# Selecting one of the crystals that contain aluminium by its minimum optical phonon frequency

Which of 11 crystals that contain aluminium has a minimum optical phonon frequency of 124.4 cm⁻¹, within 4.0 cm⁻¹? The minimum optical phonon frequency is calculated for one candidate at a time with PBEsol in VASP.

Earlier calculations provide the bulk modulus of every candidate. The table shows them.

| candidate | structure | bulk modulus (GPa) |
|---|---|---|
| TaAlNi2 | Heusler | 210 |
| AlGaIn2N4 | P-42m | 162 |
| Al2CS | P3m1 | 95 |
| TaAl3 | I4/mmm | 139 |
| Al4AsP3 | P-43m | 83 |
| Ti3AlCu2 | P4/mmm | 133 |
| Al3In2As3P2 | Imm2 | 70 |
| ScAlIn2O6 | R3 | 184 |
| SrAl2Te4 | I422 | 28 |
| LiAlCu2 | Heusler | 97 |
| Al3In2P5 | Imm2 | 78 |

Earlier results on crystals that contain aluminium give a trend. Where the bulk modulus is higher, the minimum optical phonon frequency is mostly higher. The choice of candidate follows it. The first candidate is Al3In2As3P2. Its minimum optical phonon frequency comes out at 50.1 cm⁻¹. The value is too low. So the next pick is AlGaIn2N4, whose bulk modulus is higher, at 162 GPa. It gives 122.5 cm⁻¹. This crystal meets the target of 124.4 cm⁻¹. The search stops here.